# Adjusting the biaxial strain in the (100) plane to obtain a chosen strain normal to the plane for Hf2GeO6 (C222)

This part of the report searches for the biaxial strain in the (100) plane that gives Hf2GeO6 (C222) a strain normal to the plane of -3.295 %, within 0.300 %, based on calculations with CHGNet 0.3.0 in the chgnet package. Only the settings -2, -1, +1 and +2 % were available for the runs.

The first run, at -1 %, gives 1.476 %.

Physics gives a clear hint here: a crystal that is stretched in a plane usually gets thinner across it. With the value too high, the next setting to try was +2 %, and it produced -3.336 %.

Since this result lies within the tolerance, the search was complete after two runs.